Search among 8 films that contain sulfur for an electron affinity of 3.99 eV (tolerance 0.09 eV). Each candidate run separately, PBEsol in PySCF. Input structures: relaxed with r2SCAN. From earlier calculations, band gap is already available for each candidate:

```
candidate	crystal structure	film	band gap (eV)
ZnPbS2(11-20)	R3m	5.8 Å	1.7
Zr2HfS6(0001)	P-3m1	8.7 Å	0.7
Cd3Se2S(010)	Cmc2_1	11.0 Å	1.2
Cd2SeS(10-10)	P6_3mc	11.0 Å	0.9
PtS(101)	P4_2/mmc	15.1 Å	0.3
KInS2(11-20)	R-3m	7.9 Å	2.3
Li2S(110)	antifluorite	4.0 Å	3.6
SnPb4Se3S2(11-20)	R-3m	8.5 Å	0.9
```

The choice of candidates relies on earlier results for films that contain sulfur, in which a larger band gap has mostly come with a smaller electron affinity.

Start with Zr2HfS6(0001): 4.90 eV. Above target. The next candidate, ZnPbS2(11-20), has a larger band gap of 1.7 eV and returns 3.66 eV. A line through the last two points gives band gap near 1.4 eV. Cd3Se2S(010), at 1.2 eV, is nearest. Result 4.50 eV. Search closed without a match. From the results so far and the rule guiding the search, the wanted crystal should have a band gap between 1.2 eV and 1.7 eV. None of the untried candidates falls in that range. Closest result: ZnPbS2(11-20), at 3.66 eV. Stopped after three runs.